This entry finds the pressure at which the Fermi velocity of AlIn (R-3m) reaches 13.957 ×10⁵ m/s, within 0.040 ×10⁵ m/s. Calculations with PBE in VASP 6.6.1 supply each value. A separate method, PBEsol, supplies the relaxed crystal structures used here. Only the settings 0, 2, 4 and 8 GPa are available for this search.

A first run at 0 GPa returns 13.519 ×10⁵ m/s.

The opening run takes the outermost setting and falls short of the target. No setting lies further out, so the next candidate is 4 GPa. It gives 13.938 ×10⁵ m/s. The value falls within the tolerance of the target, which ends the search.